## Searching crystals of space group I-4 for a chosen effective hole mass

Using r2SCAN in GPAW, we calculate the effective hole mass of 9 crystals of space group I-4 one at a time until one reaches 0.264 mₑ, within 0.050 mₑ. As a starting point, the following table gives the band gap of each candidate, taken from earlier calculations.

```
candidate   band gap (eV)
AlInCdTe4            1.79
NaAl2AgSe4           2.26
TiSnS4               1.30
AlGaCdTe4            1.87
Al2CdTe4             2.21
Zr2SiGeO8            4.67
NaIn2AgSe4           1.09
AlTlCdTe4            0.74
LaScNb2O8            4.00
```

Earlier results for crystals of space group I-4 show that those with a larger band gap mostly have a larger effective hole mass. This trend guides the choice among the candidates.

Starting with LaScNb2O8, we obtain an effective hole mass of 1.745 mₑ. Being above the target, this result leads us to AlTlCdTe4, which has a smaller band gap of 0.74 eV. The calculation returns 0.251 mₑ. The search thus ends with this crystal, which matches the target of 0.264 mₑ within the tolerance. In total it took two runs.